Out of 12 crystals that contain tungsten, which one has a formation energy of -0.400 eV/atom (within 0.030 eV/atom)? To find out, we calculated the formation energy for the candidates one after the other, using r2SCAN in VASP 6.6.1. We start from the volumes per atom of the candidates, which were calculated before:

```
candidate  structure  volume per atom (Å³)
Mg3WS6         Fm-3m                21.494
W3Si4Ge2        C2/m                13.973
Ti2WSi6         C222                13.713
TiV3W8         P-4m2                16.770
WMo3N4        P6_3mc                10.109
Mg3ZnW4N8       C2/m                 9.752
Nb2WMoAs4       Pmm2                16.859
TiTaWC3         I4mm                10.589
HfWN            P31m                13.443
VWSi2Ge2      P4/mmm                13.863
AlIn5WO12         P1                11.906
TaRuW           Amm2                15.900
```

To pick candidates, we used a trend from earlier results for crystals that contain tungsten. There, a larger volume per atom mostly comes with a higher formation energy. For TiTaWC3, our first candidate, we get a formation energy of -0.588 eV/atom. Since this is too low, the next candidate should have a larger volume per atom. We chose AlIn5WO12 (11.906 Å³) and got -2.123 eV/atom. Against our rule of thumb, AlIn5WO12 ends up further from the target. This shows that the volume per atom is not the only thing that counts, so we continued the search. Since the value is too low, the next choice is Mg3WS6, whose volume per atom is larger at 21.494 Å³. The result is -0.415 eV/atom. That is close enough, so this is the one.